## Searching films with (110) faces for a target electron affinity

Which of 16 films with (110) faces reaches an electron affinity of 3.0 eV, within 0.1 eV? We answer this with r2SCAN in VASP, calculating one candidate at a time. All structures use geometries that PBE relaxed beforehand.

Each candidate already has a band gap from earlier calculations. The table collects these values.

| candidate | crystal structure | film | band gap (eV) |
|---|---|---|---|
| KBH4(110) | F-43m | 9.5 Å | 6.10 |
| InP(110) | zinc blende | 8.4 Å | 1.55 |
| Na2HgO2(110) | I4/mmm | 9.8 Å | 2.23 |
| InBi(110) | – | 10 Å, Bi at the surface | 0.32 |
| BaS(110) | rock salt | 11.4 Å | 1.99 |
| CsK2I3(110) | – | 10 Å, K at the surface | 3.56 |
| SnPb2S3(110) | I4/mmm | 11.9 Å | 1.42 |
| TlAs(110) | zinc blende | 6.7 Å | 0.41 |
| ScN(110) | rock salt | 9.6 Å | 0.83 |
| Na2Te(110) | – | 8 Å, Na at the surface | 2.39 |
| NaCl(110) | rock salt | 18.1 Å | 5.14 |
| V2Mn2O7(110) | C2/m | 15.3 Å | 0.78 |
| Ga2SbP(110) | – | 9 Å, P at the surface | 0.52 |
| InSb(110) | zinc blende | 7.0 Å | 0.51 |
| KI(110) | CsCl type | 6.1 Å | 3.85 |
| MgO(110) | rock salt | 6.0 Å | 2.51 |

Earlier results for films with (110) faces show that those with a larger band gap mostly have a smaller electron affinity. This guides the choice among the candidates.

For KBH4(110), the first candidate, the calculation yields 0.7 eV. The result falls short of the target. We pick MgO(110), with a smaller band gap of 2.51 eV, and obtain 2.4 eV. A straight line through the last two results puts the target at a band gap of about 1.24 eV. Among the remaining candidates, SnPb2S3(110) comes nearest (1.42 eV), and it gives 3.1 eV. This crystal meets the target, and the search ends.